The lattice parameter c of Si (C2/m) should come to 6.44 Å, within 0.01 Å. I searched for the share of Si replaced by Ga that does this, using CHGNet 0.3.0 in the chgnet package. The calculations can only be done at 0, 3.12, 6.25 and 12.5 %, so those are the values to pick from.

I began with a run at 3.12 %. It came out at 6.37 Å. That is too low. One run doesn't tell which way to go, so I ran a second one at 6.25 %. It gave 6.40 Å. A straight line through the last two runs reaches the target at about 10.4 %. The nearest available setting is 12.5 %. It gave 6.45 Å. This lies within the tolerance of the target. The search took three runs.